Finding a crystal with a given band gap among crystals that contain nitrogen

The question was which of 10 crystals that contain nitrogen reaches a band gap of 2.997 eV within 0.080 eV, and we answered it by calculating one candidate at a time with PBE in GPAW. All structures were relaxed with PBEsol before these calculations. Below, each candidate is shown with its known mean atomic mass.

\begin{tabular}{lrr}
\hline
candidate & structure & mean atomic mass (u) \\
\hline
VMoN2 & P4/mmm & 43.7 \\
Cu2NCl & C2 & 44.1 \\
Sc4N3F3 & C2 & 27.9 \\
Ga3NO3 & P6\_3/m & 38.7 \\
Si3Pb3N8 & C2 & 58.4 \\
ScInN2 & P2/m & 46.9 \\
ZrTi2WN4 & P2/m & 53.4 \\
GaAlN2 & Pmn2\_1 & 31.2 \\
HfNb2MoN4 & Pmm2 & 64.5 \\
ZnGe2SnN4 & Cm & 48.2 \\
\hline
\end{tabular}

Earlier results for crystals that contain nitrogen show that those with a higher mean atomic mass mostly have a smaller band gap, which guides the choice among these candidates.

The first candidate is ScInN2, whose band gap comes out as 1.606 eV. As this falls short of the target, we moved to GaAlN2, a crystal with a lower mean atomic mass (31.2 u), which gives 3.033 eV. That is close enough to the target, 2.997 eV, and the search ends with this crystal after two runs.